Which biaxial strain in the (11-20) plane gives MgZnCdO3 (P3m1) the wanted band gap?

The aim is a band gap of 2.225 eV for MgZnCdO3 (P3m1), within 0.020 eV, by changing the biaxial strain in the (11-20) plane. Each setting was calculated with G0W0@PBE, using VASP 6.6.1. For the crystal structures, a relaxation with another method, PBEsol, was done first. One thing to be aware of is that the setting cannot be varied freely. Runs are possible at -2, -1, 0, +1 and +2 % and at no other values.

I started at 0 %, which gives 2.372 eV.

The value is too high, but a single run cannot show which way the setting should change. A second run at +1 % gives 2.239 eV. That is close enough to 2.225 eV, so no further runs were needed.